The aim is to find, among 11 films that contain strontium, a crystal whose ionisation energy is 8.597 eV to within 0.200 eV. Each candidate is calculated in turn with PBEsol using VASP.

The table below lists the band gap for each candidate, taken from earlier calculations.

```
candidate	crystal structure	film	band gap (eV)
SrAs2O6(11-20)	P-31m	7.4 Å	2.5
SrCaOsH6(110)	F-43m	5.2 Å	2.2
SrF2(001)	Pnma	3.7 Å	7.0
SrCeO3(11-20)	P3m1	5.7 Å	1.9
Sr2TiO4(100)	I4/mmm	7.7 Å	2.4
SrIn2P2(11-20)	P6_3/mmc	8.2 Å	0.4
Sr2InPO6(110)	Fm-3m	10.9 Å	0.2
Sr2PdO3(001)	–	13 Å, Sr at the surface	0.3
SrCaCd4Sb4(010)	C2/m	7.0 Å	0.4
BaSrPI(11-20)	R3m	4.6 Å	1.4
SrCa4S5(11-20)	R-3m	4.0 Å	2.9
```

For films that contain strontium, earlier results show that the ionisation energy is mostly higher where the band gap is larger, so the search follows that trend.

First up is SrCeO3(11-20), with a result of 4.236 eV. The result is too low, so a crystal whose band gap is larger comes next. That is SrCa4S5(11-20) (2.9 eV), which gives 4.880 eV. Being too low, this calls for a candidate with a band gap that is larger. SrF2(001), at 7.0 eV, gives 8.571 eV. This crystal fits the requirement, so no further candidates need to be checked.